Of 10 crystals that contain selenium, the one whose mean nearest-neighbour distance equals 2.472 Å to within 0.010 Å is to be identified. Calculations are done singly, with PET-OMat-S+D3(BJ) using UPET. The mean atomic mass is already known for every candidate and is listed below.

| candidate | mean atomic mass (u) |
|---|---|
| Ga4Se3S (Cm) | 68.48 |
| Ga4Tl4Se7S (Pm) | 105.08 |
| SrSbSe3 (R-3) | 89.26 |
| ZrHf2Se6 (P-3m1) | 102.45 |
| NaIn2AgSe4 (I-4) | 84.55 |
| Hg2TeSe (I-42d) | 151.94 |
| Cd6SeS5 (P-62m) | 76.14 |
| Zn7Se2S5 (R3m) | 55.42 |
| InSbTe2Se (R3m) | 114.15 |
| ScAgSe2 (P2_12_12_1) | 77.69 |

The choice is guided by a trend seen in earlier results for crystals that contain selenium: where the mean atomic mass is higher, the mean nearest-neighbour distance is mostly larger as well. For InSbTe2Se, the first candidate, the calculation gave 2.930 Å. As the value is too high, the search moved to a lower mean atomic mass, choosing Zn7Se2S5 (55.42 u). The calculation gave 2.349 Å. A linear estimate from the last two results placed the target at a mean atomic mass of about 67.85 u. The nearest candidate left was Ga4Se3S (68.48 u), which gave 2.426 Å. The straight line through the two latest results met the target at a mean atomic mass of about 76.28 u, and Cd6SeS5, at 76.14 u, was the nearest candidate left. It gave 2.708 Å. After four runs, no crystal meeting the condition has been found. The results and the search rule together place the mean atomic mass of the wanted crystal between 68.48 u and 76.14 u, a range that no remaining candidate occupies. Nearest to the target of 2.472 Å was Ga4Se3S, with 2.426 Å.